The aim was to find the strain along [001] under uniaxial stress that brings the volume per atom of Sn (diamond) to 34.868 Å³, within 0.020 Å³. I calculated it with PBEsol in VASP. I can only run the calculation at the following settings: -1.6, -0.8, 0, +0.8 and +1.6 %.

My first run was at 0 %, and the result is 34.956 Å³.
So far the value is too high. Since stretching a crystal usually gives it more volume, I moved to −1.6 %, which gives 34.786 Å³.
A straight line through the two latest runs points to about −0.83 %. The nearest available setting is −0.8 %, where I obtained 34.870 Å³.
That result lies close enough to the target of 34.868 Å³, and the search stops after three runs.